## Picking one of the crystals that contain platinum by its Debye temperature

Which of 9 crystals that contain platinum has a Debye temperature of 302.74 K, within 5.00 K? The Debye temperature is computed one candidate at a time with rev-vdW-DF2 in CP2K. The mean atomic mass is already known for each candidate:

```
candidate     structure  mean atomic mass (u)
PtAs2              Pa-3                   115
AgPt             P4/mmm                   151
ScPtSb     half-Heusler                   121
ScPt          CsCl type                   120
Cu3Pt        Cu3Au type                    96
PtGe2              Pnnm                   113
AgPt3        Cu3Au type                   173
PtSi2              Pnnm                    84
PtPb          NiAs type                   201
```

Going by past results for crystals that contain platinum, those with a higher mean atomic mass mostly show a lower Debye temperature, and the candidate is chosen accordingly. Starting with ScPt: 256.43 K. Fell short. Next, Cu3Pt, whose mean atomic mass is lower at 96 u, gives 303.99 K. It matches 302.74 K, which ends the search after two runs.